## Locating the strain along [110] under uniaxial stress at which SrHfO3 (I4/mcm) attains a target volume per atom

Calculations with LDA (SIESTA) are used to find the strain along [110] under uniaxial stress that brings the volume per atom of SrHfO3 (I4/mcm) to 13.16 Å³, within 0.01 Å³. Calculations are available only at the following settings: -1.5, -0.75, 0, +0.75 and +1.5 %.

An initial run at 0 % gives 13.10 Å³. The result so far is too low. Given that stretching a crystal usually gives it more volume, +0.75 % is chosen next and yields 13.17 Å³. This lies within the tolerance, and the search ends.